Target: an in-plane stress of 3.4 GPa for GaN (wurtzite), within 0.6 GPa. Variable: biaxial strain in the (0001) plane. Method: PET-OMat-S in UPET. Runs can be made only at -1.5, -0.75, +0.75 and +1.5 %. Settings in between cannot be run.

A first calculation at +1.5 % yields 5.9 GPa. Because more stretching needs more tensile stress and the current value is too high, the next setting to try is +0.75 %. This yields 3.1 GPa. This lies within the tolerance. The search ends.